This section looks among 13 crystals that contain arsenic for one whose maximum zone-centre phonon frequency without LO shift lies within 20.0 cm⁻¹ of 613.3 cm⁻¹. Each candidate was calculated in turn with PET-OMat-S in UPET 0.3.1.

For each candidate, the volume per atom was already available from earlier calculations. These values are as follows.

```json
[
  {"candidate": "NaCaAsO4 (Pnma)", "volume per atom (Å³)": 14.87},
  {"candidate": "In7AsP6 (Imm2)", "volume per atom (Å³)": 26.88},
  {"candidate": "PbAs2O6 (P-31m)", "volume per atom (Å³)": 13.26},
  {"candidate": "SbAs3Te5Se (Cm)", "volume per atom (Å³)": 31.72},
  {"candidate": "TaAs (I4_1md)", "volume per atom (Å³)": 17.64},
  {"candidate": "AlNiPtAs (Pmn2_1)", "volume per atom (Å³)": 15.16},
  {"candidate": "ZnGa2As2 (Cmmm)", "volume per atom (Å³)": 19.77},
  {"candidate": "Ga7As2P3N2 (Imm2)", "volume per atom (Å³)": 18.66},
  {"candidate": "GaBAsP (Pmm2)", "volume per atom (Å³)": 17.15},
  {"candidate": "AlAuPbAs2 (Pmmm)", "volume per atom (Å³)": 28.20},
  {"candidate": "Ba2ScAsC (P-6m2)", "volume per atom (Å³)": 30.43},
  {"candidate": "AlFeAsN (P3m1)", "volume per atom (Å³)": 15.79},
  {"candidate": "Al3In3As5P (P3m1)", "volume per atom (Å³)": 25.92}
]
```

The choice was guided by earlier results for crystals that contain arsenic, in which a larger volume per atom mostly came with a lower maximum zone-centre phonon frequency without LO shift. A first calculation for Al3In3As5P gave 415.1 cm⁻¹. As the result was below the target, the next candidate needed a smaller volume per atom. ZnGa2As2, with 19.77 Å³, gave 158.8 cm⁻¹. ZnGa2As2 did not follow the expected trend, and its result lies further from the target. Factors other than the volume per atom evidently play a part. To bring the value up, I chose PbAs2O6, whose volume per atom is smaller at 13.26 Å³. Its result was 696.5 cm⁻¹. I estimated the required volume per atom at about 14.27 Å³ with a straight line through the last two points. NaCaAsO4, at 14.87 Å³, was the closest match left and gave 839.7 cm⁻¹. Against expectation, NaCaAsO4 moved the value away from the target, and the volume per atom is therefore not the whole story. To bring the value down, I chose Ga7As2P3N2, whose volume per atom is larger at 18.66 Å³. Its result was 467.7 cm⁻¹. A straight line through the last two results put the target at a volume per atom of about 17.18 Å³. Of the remaining candidates, GaBAsP came nearest (17.15 Å³) and gave 621.0 cm⁻¹. That places the crystal within the tolerance, and the search among the candidates ended there.